Using PBEsol in GPAW, runs on FePI (Pmn2_1) are made at several values of strain along [010] under uniaxial stress until the density comes to 6.735 g/cm³, within 0.007 g/cm³. Calculations could be carried out only at the following settings: -2, -1, 0, +1 and +2 %.

The series began at 0 %, with a result of 6.697 g/cm³. It is known that stretching a crystal usually lowers its density. As the present value is too low, the search moved to −1 %, which gave 6.731 g/cm³. The target is thus met within the tolerance, and the search concludes.